### A chosen minimum direct gap for CsPbBr2Cl (P4/mmm), reached by varying the biaxial strain in the (110) plane

We look for the biaxial strain in the (110) plane that brings the minimum direct gap of CsPbBr2Cl (P4/mmm) to 1.22 eV (tolerance 0.01 eV), calculating with LDA in VASP 6.6.1. Keep in mind that runs are restricted to -2, -1, 0, +1 and +2 %.

The search begins at 0 %, with a result of 1.19 eV. That falls short of the target. A second run at +1 % should show the direction, and it gives 1.22 eV. Good enough. The search is finished.